# Pressure as a control on the volume per atom of TiCu (P4/nmm)

To determine the pressure that gives TiCu (P4/nmm) a volume per atom of 13.603 Å³ (within 0.030 Å³), I performed calculations with PBEsol in GPAW. Calculations are available only at the following settings: 0, 1.5, 3 and 6 GPa.

A first calculation at 0 GPa yields 13.857 Å³. It is known that pressure lowers the volume per atom. With the current value too high, this points me towards 3 GPa, where the result is 13.590 Å³. This lies within the tolerance of the target, so I end the search here, after two runs. An interpolation between the runs puts the setting for exactly 13.603 Å³ at roughly 2.85 GPa.